The aim is to find the thickness of a film with (11-20) faces at which GaAlAs2 (R3m) has a band gap of 1.67 eV to within 0.04 eV, using PBEsol in GPAW. Calculations can only be run at the following settings: 4, 8, 12 and 16 Å.

The first run, at 16 Å, gives 0.86 eV. Starting from an extreme setting gave a value below the target. That leaves only the settings on one side, and 8 Å comes next, at 0.99 eV. That step went the right way but not far enough, so we moved on to 4 Å, which gives 1.67 eV. This is close enough to 1.67 eV, and the search ends after three runs.